**Adjusting pressure to reach a set minimum direct gap for Al4SbAsP2 (Pmm2)**

This report covers a search for the pressure that gives Al4SbAsP2 (Pmm2) a minimum direct gap of 0.65 eV within 0.01 eV, based on PBE calculations in VASP. Calculations are restricted to the settings 0, 1.5, 3 and 6 GPa.

Run 1 at 0 GPa: 0.73 eV.

Setting 3 GPa was chosen next. The first run, at the end of the available range, had given a value above the target, which leaves only settings on one side. The run with 3 GPa gives 0.65 eV.

That meets the target of 0.65 eV within the set tolerance, so no further runs are needed.